### Determination of the thickness of a film with (110) faces at which VRuSi (half-Heusler) attains a specified work function

The work function of VRuSi (half-Heusler) is to be brought to 4.308 eV, within 0.007 eV, by adjusting the thickness of a film with (110) faces. Each run is a PBEsol calculation in VASP. Runs can be performed only at 4, 6, 8 and 10 Å.

The search begins at 8 Å, which gives 4.260 eV. With the value too low and only one run available, the direction is unknown, and a second run at 4 Å returns 4.371 eV.

The results at 4 Å and 8 Å lie on either side of the target. A run at the intermediate setting 6 Å gives 4.303 eV. The result meets the target within the tolerance, and the search stops here, after three runs.